Using the unnamed code with PBEsol, we calculate the phonon-limited resistivity at 300 K of 10 crystals of space group P4/mmm one at a time, until one reaches 17.01 μΩ cm within 0.60 μΩ cm. Below, each candidate is listed with its Drude plasma energy from earlier calculations.

```json
[
  {"candidate": "TiVB2", "Drude plasma energy (eV)": 6.0},
  {"candidate": "Al3NiCu2", "Drude plasma energy (eV)": 6.5},
  {"candidate": "TaWSi2Ge2", "Drude plasma energy (eV)": 3.9},
  {"candidate": "Al2NiPt", "Drude plasma energy (eV)": 7.0},
  {"candidate": "Sc2ZnGa", "Drude plasma energy (eV)": 3.7},
  {"candidate": "ZrHfCN", "Drude plasma energy (eV)": 6.3},
  {"candidate": "TiAl2Co", "Drude plasma energy (eV)": 4.4},
  {"candidate": "Al3Co2Ag", "Drude plasma energy (eV)": 4.4},
  {"candidate": "Al3AuRu2", "Drude plasma energy (eV)": 5.2},
  {"candidate": "Ti2NiW", "Drude plasma energy (eV)": 4.8}
]
```

Earlier results for crystals of space group P4/mmm show that those with a higher Drude plasma energy mostly have a lower phonon-limited resistivity at 300 K. This guides the choice of candidates.

For Al3Co2Ag, the first candidate, the result is 11.29 μΩ cm. Since the result falls short, the next pick has a lower Drude plasma energy: Sc2ZnGa at 3.7 eV, yielding 22.18 μΩ cm. The linear estimate from the last two results is a Drude plasma energy of about 4.0 eV. TaWSi2Ge2, with 3.9 eV, is nearest among those left and gives 17.02 μΩ cm. This crystal is the one sought, so the search ends after three runs.